A target density of 4.39 g/cm³ for SiO2 (rutile), within 0.01 g/cm³, is approached by varying the biaxial strain in the (001) plane, with each run computed using non-SCC DFTB in DFTB+. Calculations were restricted to 0, +0.75, +1.5 and +2.25 %.

The first run, at +1.5 %, gives 4.33 g/cm³. +0.75 % was tried next, because the value so far was too low and stretching a crystal usually lowers its density. It gave 4.39 g/cm³. With this value, the target of 4.39 g/cm³ is reached within the tolerance after two runs, and the search was stopped.